**On the biaxial strain in the (11-20) plane needed for a given density in MgGeO3 (R32)**

Which biaxial strain in the (11-20) plane gives MgGeO3 (R32) a density of 4.783 g/cm³, within 0.010 g/cm³, is determined here by calculations with MACE-MPA-0 in MACE. Runs could be performed at -1.6, -0.8, 0, +0.8 and +1.6 % and at no other settings.

Starting at 0 %, the value obtained is 4.804 g/cm³. The value so far was too high. Since stretching a crystal usually lowers its density, the next run moved to +0.8 %, which gave 4.755 g/cm³. Although the results for 0 % and +0.8 % enclose the target of 4.783 g/cm³, neither lies within the tolerance, and no setting between them is available. The nearer one, 0 %, gives 4.804 g/cm³. Interpolating linearly suggests a setting of about +0.34 %.